A crystal with a chosen minimum direct gap among crystals of space group I-4 that contain phosphorus

Using r2SCAN in GPAW, we calculate the minimum direct gap of 10 crystals of space group I-4 that contain phosphorus one after another until one reaches 1.43 eV within 0.07 eV.

For every candidate, the mean atomic mass is already known and appears in the following table.

| candidate | mean atomic mass (u) |
|---|---|
| AlPS4 | 31 |
| BPO4 | 18 |
| Al4As2PN | 38 |
| Al4InSb4P | 74 |
| InPS4 | 46 |
| Ga4InP5 | 55 |
| Mg2GeSnP4 | 45 |
| SiSnPb2P4 | 86 |
| BPS4 | 28 |
| ScPS4 | 34 |

Earlier results for crystals of space group I-4 that contain phosphorus show that those with a higher mean atomic mass mostly have a smaller minimum direct gap, and this trend guides the choice among the candidates.

For InPS4, the first candidate, we obtain a minimum direct gap of 2.92 eV. The value exceeds the target, and we choose Ga4InP5, whose mean atomic mass is higher at 55 u. It gives 1.97 eV. Since the result is too high, the next candidate has a higher mean atomic mass. For Al4InSb4P (74 u), we obtain 1.82 eV. To bring the value down, we select SiSnPb2P4, whose mean atomic mass of 86 u is higher, and obtain 0.58 eV. Search terminated without result. From the results so far and the search rule, the sought crystal should have a mean atomic mass between 74 u and 86 u. None of the untried candidates falls in this interval. Closest value obtained: 1.82 eV, for Al4InSb4P.